# Screening crystals that contain sodium for a target formation energy

Using VASP with PBEsol, I went through 11 crystals that contain sodium one at a time to find one with a formation energy of -1.85 eV/atom, within 0.08 eV/atom.

For each candidate, the volume per atom from earlier calculations is as follows.

| candidate | volume per atom (Å³) |
|---|---|
| Na2BiPO6 (R-3) | 10.71 |
| Na6CS (R-3m) | 19.45 |
| Na2VOsO6 (R-3) | 10.64 |
| NaMg14Nb (P-6m2) | 22.11 |
| NaSn2 (Fmmm) | 26.90 |
| Na3SbO4 (I-43m) | 13.53 |
| NaAgF2 (R-3m) | 13.28 |
| Na2CdSnSe4 (C2/m) | 23.82 |
| Na5LiSe6 (P-62m) | 24.40 |
| NaSbO3 (P4/mbm) | 11.69 |
| NaScTe2 (I4/mcm) | 29.78 |

Among crystals that contain sodium, a larger volume per atom has mostly gone with a higher formation energy in earlier results, so the search uses that as a guide.

Na6CS goes first and comes out at 0.25 eV/atom.

That's too high, so next is a crystal with a smaller volume per atom: Na2VOsO6, at 10.64 Å³. It gives -1.82 eV/atom.

That is the one. Finished after two runs.